This page tracks a search: what pressure brings the lattice parameter c of CoRuSi4 (R-3m) to 19.537 Å, to within 0.008 Å? The calculations use MACE-MPA-0 in MACE. The workflow accepts only 0, 1.5, 3, 4.5 and 6 GPa as settings, so the answer has to come from this list.

At 0 GPa, the first calculation yields 19.617 Å. The current value is too high. Physics tells us that pressure usually shortens the lattice parameters. On that basis we pick 1.5 GPa next and get 19.574 Å.

A straight line through the last two points meets the target at roughly 2.8 GPa. At 3 GPa, the nearest setting, we get 19.534 Å. That is close enough to the target of 19.537 Å, and the search ends.